### Screening crystals of two elements by band gap

Among 10 crystals of two elements, find one with a band gap of 1.79 eV to within 0.20 eV. Each candidate needs its own TPSS calculation in VASP. Before these calculations, each crystal structure had been relaxed with rev-vdW-DF2. The mean atomic mass is already known for every candidate. It is listed below.

| candidate | mean atomic mass (u) |
|---|---|
| PdPb2 (I4/mmm) | 174 |
| ReTe2 (Pa-3) | 147 |
| GeF2 (P2_12_12_1) | 37 |
| CrBr3 (R-3) | 73 |
| MoS2 (P6_3/mmc) | 53 |
| PdSe2 (Pbca) | 88 |
| PbF2 (Pnma) | 82 |
| BN (Fmm2) | 12 |
| GeS (wurtzite) | 52 |
| PdSe2 (P6_3/mmc) | 88 |

Earlier work on crystals of two elements helps here. In those crystals, the band gap mostly falls as the mean atomic mass rises. So we pick candidates accordingly. ReTe2 comes first. Its band gap is 0.00 eV. That is too low. So we pick a crystal with a lower mean atomic mass: PdSe2 (Pbca), whose mean atomic mass is 88 u. It gives 0.00 eV. This is below the target. Next comes GeF2, whose mean atomic mass is lower: 37 u. It gives 4.25 eV. Drawing a straight line through the last two results suggests a mean atomic mass of about 67 u. Next is CrBr3, which comes nearest with 73 u. It returns 1.66 eV. That matches 1.79 eV. The search ends after four runs.